## Screening crystals of four elements by volume per atom

Here the goal is a volume per atom of 15.3 Å³, to within 0.6 Å³, among 14 crystals of four elements. I did the calculations one by one with PBE in VASP.

For each candidate I already had the mean atomic mass, shown in this table.

| candidate | mean atomic mass (u) |
|---|---|
| Li2Co3SbO8 (R-3m) | 31 |
| Sc2AlGaSe6 (R3) | 66 |
| Al5Sb2AsP2 (C2) | 52 |
| Ge3SnSe3S (R3m) | 76 |
| CaFeCoSb2 (I-4m2) | 80 |
| Sc2Ga10Co2Os (P4/mbm) | 73 |
| Al4NiPtRu2 (R-3m) | 70 |
| FeCoPdB (I-4) | 58 |
| AlGaIn3N5 (Cm) | 51 |
| Nd2Zn4Ga4Ni (P4/mmm) | 81 |
| Ca2MgZn3O6 (R3) | 33 |
| GeSn2Te2Se (P3m1) | 107 |
| AlGaPN (Pc) | 35 |
| TbTiFe11C (Imm2) | 60 |

Earlier results for crystals of four elements suggest that the volume per atom is mostly larger when the mean atomic mass is higher. That guided my choice. I began with Al5Sb2AsP2. Its volume per atom comes out at 24.7 Å³. Since the value is too high, the next choice is Li2Co3SbO8, whose mean atomic mass is lower at 31 u. The result is 10.1 Å³. A linear estimate from the last two results gives a mean atomic mass of roughly 38 u, so I went with AlGaPN (35 u), the closest left, and got 15.7 Å³. So this is the crystal I was looking for.